Among 14 crystals that contain arsenic, a crystal with a band gap of 0.82 eV, within 0.09 eV, was sought. Candidates were calculated one after another with mBJ in VASP. The geometries used here came from an earlier relaxation with PBE. The mean atomic mass was already known for every candidate, as listed below.

\begin{tabular}{lrr}
\hline
candidate & structure & mean atomic mass (u) \\
\hline
Al2Ga3Sb2As3 & I-4m2 & 73 \\
Al4AsP3 & P-4m2 & 34 \\
B4SbAs2P & P-42m & 43 \\
Ga3As2P & I-4m2 & 65 \\
AlGaSbAs & Pmm2 & 73 \\
Al2InAs2P & Imm2 & 58 \\
Al2Ga4As3P3 & Cm & 54 \\
AlGa2InSb3As & Cm & 90 \\
Al2Ga3As3P2 & Imm2 & 55 \\
Ga5As4P & I-4 & 68 \\
AlGaInAs3 & Cm & 73 \\
AlIn3As4 & Amm2 & 84 \\
TaNb3As2P2 & Cm & 84 \\
GaInSbAs & R3m & 95 \\
\hline
\end{tabular}

The choice of candidates followed earlier results for crystals that contain arsenic, in which a higher mean atomic mass mostly came with a smaller band gap. Al4AsP3 was calculated first and gave 2.20 eV. The value lay above the target. Ga5As4P, with a higher mean atomic mass of 68 u, was calculated next and gave 1.49 eV. This was too high, so a crystal with a higher mean atomic mass came next: AlIn3As4, with 84 u. It gave 0.74 eV. With this result, the crystal that had been sought was found after three runs.